Finding a crystal with a chosen shear modulus among crystals that contain phosphorus

Which of 9 crystals that contain phosphorus has a shear modulus of 70 GPa, within 2 GPa? We calculate the shear modulus one candidate at a time with PBEsol in VASP. The candidates and their volumes per atom, known from earlier calculations, are listed below.

| candidate | structure | volume per atom (Å³) |
|---|---|---|
| Ga4AsP3 | R3m | 20.7 |
| AlIn2SbP2 | Imm2 | 26.5 |
| GaInBP3 | Imm2 | 18.4 |
| Al5GaAsPN4 | P3 | 13.7 |
| Al2In3As3P2 | R3m | 24.9 |
| InPt5P | P4/mmm | 15.5 |
| AlGaIn2P4 | P3m1 | 22.7 |
| CaMg2P2 | P-3m1 | 21.2 |
| TaNbP2 | Imm2 | 15.5 |

Since earlier results for crystals that contain phosphorus show a larger volume per atom mostly accompanying a lower shear modulus, the search among them relied on this tendency.

The first candidate is Al2In3As3P2, whose shear modulus comes out as 33 GPa. Since the result lies below the target, we turn to a crystal with a smaller volume per atom, namely GaInBP3 (18.4 Å³), which yields 52 GPa. The value falls short of the target, so the next candidate has a smaller volume per atom. This is InPt5P, with 15.5 Å³, and it gives 69 GPa. This is the crystal that was sought, and the search ends here.